Screening crystals that contain silicon by band gap

Search over 15 crystals that contain silicon for a band gap of 4.93 eV, within 0.30 eV. One HSE06 calculation per candidate, run in VASP 6.6.1. Structures were relaxed beforehand with PBE.

The table lists the mean atomic mass, known beforehand, for each candidate.

| candidate | mean atomic mass (u) |
|---|---|
| Mg4Si3GeN8 (P1) | 22.9 |
| Si4SN4O (Cm) | 21.6 |
| TiSiN2O (P2_1) | 24.0 |
| SiGe4Sn (P3m1) | 72.9 |
| MgZnSi2N4 (Pc) | 25.2 |
| RhSi (P2_13) | 65.5 |
| Hf3Si3N8 (R3) | 52.3 |
| SnSiO4 (P-3m1) | 35.1 |
| SiO2 (P3_121) | 20.0 |
| SiPb3O (Pm-3m) | 133.1 |
| LaNbSi2O8 (I-4m2) | 34.7 |
| ZrSiO4 (F-43m) | 30.6 |
| Zr2TiSiO8 (C2/m) | 32.2 |
| SiGe2 (Cmcm) | 57.8 |
| TiPtSi (half-Heusler) | 90.3 |

The choice of candidates follows a trend seen earlier for crystals that contain silicon. Those with a higher mean atomic mass mostly have a smaller band gap.

The first candidate is TiSiN2O. Its band gap comes out as 3.69 eV. Below target. Next is Si4SN4O, with a lower mean atomic mass of 21.6 u: 5.99 eV. Too high. Mg4Si3GeN8, whose mean atomic mass is 22.9 u, is higher in mean atomic mass and gives 4.93 eV. This crystal meets the target within the tolerance. The search stops here.